In this example, runs with PET-OMAD-S in UPET are made at different settings of strain along [001] under uniaxial stress until the mean nearest-neighbour distance of AuSn4 (Ccce) lies within 0.001 Å of 2.871 Å. The admissible settings are -1.2, 0, +1.2 and +2.4 %, and no values between them are computed.

Starting at -1.2 %, the calculation gives 2.852 Å. So far the value is too low. It is known that stretching a crystal usually moves its atoms apart. The search therefore moves to +1.2 %, with the result 2.864 Å. A linear estimate gives about +2.6 %. The next run uses the nearest available setting, +2.4 %, and yields 2.871 Å. This is within the tolerance, so the search ends.